I looked for a crystal among 9 crystals that contain aluminium with a Debye temperature of 380.69 K, give or take 10.00 K. Each candidate was calculated in turn with SevenNet-l3i5 in SevenNet.

Earlier calculations already give the volume per atom for all candidates. Here they are:

```
candidate,volume per atom (Å³)
ScAlIn2O6 (R-3),11.6
LiAlO2 (R-3m),8.3
Cs4NbAlBr12 (R-3m),40.2
Al2Ga2InSb5 (C2),31.2
Al7Co4Rh3 (P3m1),13.9
AlAg2BSe4 (I-4),22.5
EuAl9PdRh (P-6m2),18.8
Al2GaInS6 (R3),19.2
AlIn3As3P (Amm2),27.3
```

In earlier results for crystals that contain aluminium, the Debye temperature is mostly lower when the volume per atom is larger. This trend guides the choice.

1. For EuAl9PdRh, the first one I calculated, the Debye temperature is 276.63 K.
2. Below the target, so I went to a smaller volume per atom. Al7Co4Rh3 (13.9 Å³) gives 376.66 K.

That is close enough to 380.69 K, so the search ends with this crystal.